# Searching crystals of the WC type for a target Grüneisen parameter

I look among 12 crystals of the WC type for one with a Grüneisen parameter of 1.63 within 0.03, calculating each candidate in turn with PET-OMAD-S in UPET.

Earlier calculations provide the bulk modulus for each candidate, as follows.

```json
[
  {"candidate": "WN", "bulk modulus (GPa)": 361.04},
  {"candidate": "NbN", "bulk modulus (GPa)": 295.40},
  {"candidate": "CuPt", "bulk modulus (GPa)": 202.83},
  {"candidate": "HfS", "bulk modulus (GPa)": 157.66},
  {"candidate": "NbC", "bulk modulus (GPa)": 260.59},
  {"candidate": "LiMg", "bulk modulus (GPa)": 24.16},
  {"candidate": "ZrS", "bulk modulus (GPa)": 140.79},
  {"candidate": "TiSe", "bulk modulus (GPa)": 120.38},
  {"candidate": "NbP", "bulk modulus (GPa)": 175.50},
  {"candidate": "NbAs", "bulk modulus (GPa)": 151.96},
  {"candidate": "LiPd", "bulk modulus (GPa)": 91.91},
  {"candidate": "WC", "bulk modulus (GPa)": 368.97}
]
```

Among crystals of the WC type, those with a higher bulk modulus have mostly shown a larger Grüneisen parameter in earlier results. I relied on this when selecting candidates.

LiMg comes first, and its Grüneisen parameter is 1.08.

The last result falls short, so I turn to NbP, whose bulk modulus of 175.50 GPa is higher. This gives 1.62.

This is the crystal I was looking for.